Which of the crystals of space group Pmma has the wanted linear thermal expansion coefficient at 300 K

Target linear thermal expansion coefficient at 300 K: 8.28 ×10⁻⁶/K, within 0.10 ×10⁻⁶/K. Candidates: 8 crystals of space group Pmma. Calculated one by one, PET-OMAD-S, UPET.

Known from earlier runs: the formation energy of each candidate. See the table.

| candidate | formation energy (eV/atom) |
|---|---|
| IrW | -0.31 |
| PtMo | -0.36 |
| NbPt | -0.65 |
| IrMo | -0.33 |
| SiGe | 0.01 |
| VPt | -0.58 |
| TaPt | -0.66 |
| PtW | -0.26 |

Earlier results on crystals of space group Pmma: as the formation energy rises, the linear thermal expansion coefficient at 300 K mostly falls. A higher formation energy usually means a smaller linear thermal expansion coefficient at 300 K. This guides which candidate to try.

1. Started with IrMo. Got 6.25 ×10⁻⁶/K.
2. This is below the target, so a crystal with a lower formation energy is next: NbPt, with -0.65 eV/atom. It gives 8.27 ×10⁻⁶/K.

This is the crystal we were looking for. The search ends.